**TiCoSb (half-Heusler): finding the right pressure for a target lattice thermal conductivity at 300 K**

This search looks for the pressure that brings the lattice thermal conductivity at 300 K of TiCoSb (half-Heusler) to 18.5 W/(m K) (tolerance 0.2 W/(m K)). Calculations use PET-OMAD-S in UPET. The available settings are limited to 0, 2, 4 and 8 GPa, and the answer must be sought among these.

Starting point 4 GPa, result 20.3 W/(m K).
That is too high, and one run doesn't show which way to go, so we tried 0 GPa next. It gives 18.4 W/(m K).
That matches 18.5 W/(m K) within the tolerance. Search finished.